We sought, among 9 crystals of space group P4/mmm, one with a mean nearest-neighbour distance of 3.2704 Å, within 0.0400 Å. The mean nearest-neighbour distance was calculated for one candidate at a time, using PET-OMAD-S in UPET 0.3.1. The table below lists the known mean atomic mass of each candidate.

| candidate | mean atomic mass (u) |
|---|---|
| ZnPd | 86 |
| CuMo | 80 |
| CsPbI2Br | 135 |
| NbAlIr2 | 126 |
| KYTi2O6 | 32 |
| Al2CuRh | 55 |
| Al3NiCu2 | 44 |
| ZrTaCN | 75 |
| Cs2SnPbBr6 | 107 |

For crystals of space group P4/mmm, earlier results indicate that the mean nearest-neighbour distance is mostly larger where the mean atomic mass is higher. This served as a guide in the search. With ZrTaCN as the first candidate, the mean nearest-neighbour distance is 2.2407 Å. The result falls short of the target. Moving to a higher mean atomic mass, we calculated CsPbI2Br (135 u) and obtained 3.2798 Å. With this result within the tolerance, the crystal meets the target of 3.2704 Å, and no further candidates were examined.